Finding a wanted minimum direct gap within crystals that contain selenium

The target was a minimum direct gap of 1.33 eV, within 0.03 eV, among 9 crystals that contain selenium. Calculations used PBE+D3(BJ) in SIESTA 5.4.2, one candidate at a time. Before these calculations, the structures were relaxed with r2SCAN+D3(BJ). The candidates and their known mean atomic masses are listed below.

```
candidate   structure  mean atomic mass (u)
In4Se3S            Cm                 91.03
In8Se5S3           Cm                 88.10
Sb2Te2Se          R3m                115.54
AgBiP2Se6         R-3                 85.26
Ga2In2Se3S       P3m1                 79.76
Al8Se5S3           Cm                 44.18
Ga8Se5S3           Cm                 65.55
Sn2SeS3          C2/m                 68.76
Al3Ga5Se8        P3m1                 66.33
```

Earlier data on crystals that contain selenium linked a higher mean atomic mass with a smaller minimum direct gap in most cases. This relation, limited to crystals that contain selenium, directed the search.

The search began with Ga2In2Se3S, which gave 0.68 eV. Since the value fell short of the target, Al8Se5S3 was chosen for its lower mean atomic mass of 44.18 u. Its result was 1.42 eV. Too high. A higher mean atomic mass was sought, and Ga8Se5S3, at 65.55 u, gave 1.32 eV. This crystal met the target, so the search stopped here.